Which of 11 crystals of space group I4/mmm reaches a density of 6.164 g/cm³, within 0.400 g/cm³? Each candidate is calculated in turn with PBE in VASP 6.6.1. Already known for each candidate is the mean atomic mass, listed as follows.

```
candidate    mean atomic mass (u)
Al2Ni                          38
BaMn2As2                       79
Hf2PdH2                        93
Gd2TeO2                        95
ScAg2                          87
Fe2Pd3Pt2                     117
SrMg2                          45
Li2MnCl4                       30
Hf2Au                         185
CaCdAg4I2N2                    87
Al3Sb2P                        59
```

Earlier results for crystals of space group I4/mmm show that those with a higher mean atomic mass mostly have a higher density. The choice of candidate follows this rule. For Gd2TeO2, the first candidate, the density comes out as 7.841 g/cm³. Since the result lies above the target, the next candidate should have a lower mean atomic mass. The choice is BaMn2As2 (79 u), giving 6.435 g/cm³. This crystal matches the target, and the search ends here.